Search over strain along [1-100] under uniaxial stress for a target mean nearest-neighbour distance in Mn3Ge (P6_3/mmc)

This entry tracks a search over strain along [1-100] under uniaxial stress for Mn3Ge (P6_3/mmc). The target is a mean nearest-neighbour distance of 2.5063 Å within 0.0009 Å, and each run uses SevenNet-0 in SevenNet. Of all possible settings, only 0, +0.8, +1.6 and +2.4 % can be used in a run.

Run 1, at +0.8 %, comes out at 2.5123 Å.

That is too high, and one run does not show which way to move, so a second run goes at +1.6 %. It gives 2.5063 Å. This meets the tolerance. Search finished.